At what biaxial strain in the (001) plane does CdCu2SnO4 (C2/m) have a volume per atom of 13.78 Å³, within 0.03 Å³? Calculations with PBEsol in VASP answer this. Runs exist for -2, -1, 0, +1 and +2 % only.

The search begins at 0 %, with a result of 13.93 Å³.

Given that stretching a crystal usually gives it more volume, and that the present result is too high, the search continues with -2 %. The value there is 13.66 Å³.

A straight line through the last two runs reaches the target at about -1.1 %. The nearest available setting is -1 %, which gives 13.80 Å³.

Here the result is close enough to 13.78 Å³ to fall within the tolerance, which ends the search.

Listed in order of execution, the runs are as follows.

```
strain (%),volume per atom (Å³)
0,13.93
-2,13.66
-1,13.80
```